Calculations with AM05 in VASP were run on one candidate at a time to find which of 9 crystals that contain indium had a minimum direct gap of 1.77 eV, within 0.05 eV.

For each candidate, formation energy was available from earlier calculations and is shown here.

| candidate | structure | formation energy (eV/atom) |
|---|---|---|
| Al2Ga2InAs5 | Imm2 | -0.3207 |
| LiInSeS | I2_12_12_1 | -0.8680 |
| AlGaInP3 | P3m1 | -0.3568 |
| Al2Ga2InP5 | Imm2 | -0.4053 |
| InTlSeS | R3m | -0.4731 |
| Al2GaInN4 | Cm | -0.7431 |
| YAl2InN4 | Cm | -0.8757 |
| Ga3In2P5 | R3m | -0.2973 |
| InPS4 | I-4 | -0.3467 |

Earlier results for crystals that contain indium showed that those with a higher formation energy mostly had a smaller minimum direct gap. This guided the choice of candidates.

Starting with AlGaInP3, the result was 1.14 eV.

To bring the value up toward the target, InTlSeS was taken next for its lower formation energy of -0.4731 eV/atom. The result was 0.72 eV.

Contrary to the rule of thumb, InTlSeS moved the result away from the target. This showed that formation energy alone did not decide the outcome, and the search went on. Being too low, the value called for a crystal with a lower formation energy. LiInSeS, at -0.8680 eV/atom, was chosen and gave 1.96 eV.

A straight line through the last two results put the target at a formation energy of about -0.8075 eV/atom. Of the remaining candidates, Al2GaInN4 came nearest, with -0.7431 eV/atom, and it gave 1.77 eV.

Its result lay close enough to the target of 1.77 eV, so this was the crystal that was looked for.